At what biaxial strain in its plane is the band gap of Ge4Te3S (single layer) 1.079 eV, to within 0.007 eV? We find out with PBE calculations in CP2K. Runs are possible only at 0, +0.8, +1.6 and +2.4 %.

At 0 %, the first result is 0.926 eV. The first run sits at an end of the available range, and its value is too low. This leaves settings on one side only. The next run uses +0.8 % and gives 0.987 eV. The direction is right, but the step is too short. At +1.6 %, the value becomes 1.039 eV. A straight line through the last two runs reaches the target near +2.22 %. The nearest available setting is +2.4 %, which gives 1.074 eV. The value falls within the tolerance. No further run is needed.